**Search over pressure for a target mean nearest-neighbour distance in TiAlW (P-6m2)**

Using PBEsol in Quantum ESPRESSO 7.5, the pressure is varied until the mean nearest-neighbour distance of TiAlW (P-6m2) lies within 0.002 Å of 2.606 Å. The available settings were limited to 0, 2.5, 5 and 7.5 GPa.

A first run is made at 0 GPa and gives 2.617 Å.

The value so far is too high. Since pressure usually brings the atoms closer together, the next setting is 2.5 GPa, which gives 2.605 Å. This is within the tolerance, and the search ends after two runs.